Selecting one of the crystals that contain titanium by its density of states near the Fermi level

Which of 12 crystals that contain titanium has a density of states near the Fermi level of 0.621 states/eV per atom, within 0.020 states/eV per atom? The density of states near the Fermi level is calculated for one candidate at a time with PBEsol in GPAW. The table below lists the mean nearest-neighbour distance of every candidate, taken from earlier calculations.

\begin{tabular}{lrr}
\hline
candidate & structure & mean nearest-neighbour distance (Å) \\
\hline
Sr2TiBiO6 & Fm-3m & 2.1570 \\
Ti3Ni3SiGe2 & P-6 & 2.4108 \\
HfTi3N4 & P4/mmm & 2.0864 \\
HfTiCu3 & P4mm & 2.6025 \\
Sr2TiBiO6 & P4/mmm & 2.1489 \\
Ti2SiSn & P-6m2 & 2.6806 \\
YTi2S4I & P4/mmm & 2.4470 \\
Ti2SiC & R-3m & 2.2496 \\
Ti2TaNb2N5 & C2/m & 2.1257 \\
Ti2CoNiPd2Si2 & Pm & 2.4299 \\
Zr2TiPdSi4 & Pm & 2.5134 \\
TiAl2Ru & Heusler & 2.6513 \\
\hline
\end{tabular}

The choice is guided by a trend seen in earlier results for crystals that contain titanium: those with a larger mean nearest-neighbour distance mostly show a higher density of states near the Fermi level.

First, Ti2TaNb2N5 is calculated. Its density of states near the Fermi level is 0.417 states/eV per atom. The value falls short of the target. Next is Ti2SiC, which has a larger mean nearest-neighbour distance (2.2496 Å), and it gives 0.461 states/eV per atom. Too low, so Ti3Ni3SiGe2 is tried next, with a larger mean nearest-neighbour distance of 2.4108 Å. Its result is 0.628 states/eV per atom. This meets the target: Ti3Ni3SiGe2 gives 0.628 states/eV per atom. In all, three runs were needed.